### Adjusting the biaxial strain in the (100) plane to set the mean nearest-neighbour distance of CoNiPt2 (Cmmm)

We sought the biaxial strain in the (100) plane at which the mean nearest-neighbour distance of CoNiPt2 (Cmmm) reaches 2.6350 Å, within 0.0020 Å, using PET-OMat-S calculations in UPET. Runs can be carried out only at -0.75, 0, +0.75 and +1.5 %, with no intermediate settings.

We began at 0 %, which yields 2.6462 Å.

It is known that stretching a crystal usually moves its atoms apart. As the value reached so far is too high, the search moves to the side this points to, where -0.75 % gives 2.6349 Å.

This agrees with the target of 2.6350 Å within the tolerance, and the search therefore ends here.

By interpolating between the calculated points, we estimate that exactly 2.6350 Å is reached near -0.743 %.